## Finding the biaxial strain in the (001) plane at which ZnAl4SnO8 (C2/m) attains a chosen mean nearest-neighbour distance

The aim here is to find at which biaxial strain in the (001) plane the mean nearest-neighbour distance of ZnAl4SnO8 (C2/m) comes to 1.889 Å, within 0.001 Å. I answer this with PBEsol calculations in VASP 6.6.1. Calculations can be carried out only at the following settings: -0.75, 0, +0.75 and +1.5 %.

My first run used 0 % and gave a value of 1.894 Å. It is known that stretching a crystal usually moves its atoms apart. As my value so far was too high, I moved to -0.75 %, where the calculation gave 1.890 Å. This is close enough to 1.889 Å to fall within the tolerance, so no further runs were needed.